Which of these 11 films that contain titanium reaches a density of states near the Fermi level of 0.371 states/eV per atom within 0.040 states/eV per atom? Running them in turn with PBE in Quantum ESPRESSO.

Below is the mean nearest-neighbour distance for every candidate, taken from earlier calculations.

```
candidate          crystal structure                     film  mean nearest-neighbour distance (Å)
TiMo(100)                       Cmmm                    4.8 Å                                 2.58
TiAl4(100)                      C2/m                   10.9 Å                                 2.73
TiAl2CoNi2(11-20)               P3m1                    6.2 Å                                 2.45
Ti3Nb(100)                    I4/mmm                    4.0 Å                                 2.68
ZrTiC2(001)                        –   9 Å, Zr at the surface                                 2.15
TiMoN2(11-20)                  P-6m2                    4.3 Å                                 2.04
ZrTiNi2(010)                       –  10 Å, Ti at the surface                                 2.55
Ti3CN2(10-10)                  P-3m1                   10.5 Å                                 2.02
Ti3Nb3Se2O10(100)                  –  10 Å, Se at the surface                                 2.04
Ti2Ag(001)                    I4/mmm                   12.1 Å                                 2.86
Ti4CN3(110)                   P4/mmm                   10.7 Å                                 2.08
```

We pick using a trend seen before in films that contain titanium. Those with a larger mean nearest-neighbour distance mostly have a higher density of states near the Fermi level. The trend is not assumed beyond films that contain titanium. First candidate: Ti3Nb(100). Density of states near the Fermi level: 1.459 states/eV per atom. The value is too high. With a smaller mean nearest-neighbour distance of 2.02 Å, Ti3CN2(10-10) is next and gives 0.396 states/eV per atom. So this crystal meets the target of 0.371 states/eV per atom. Search finished after two runs.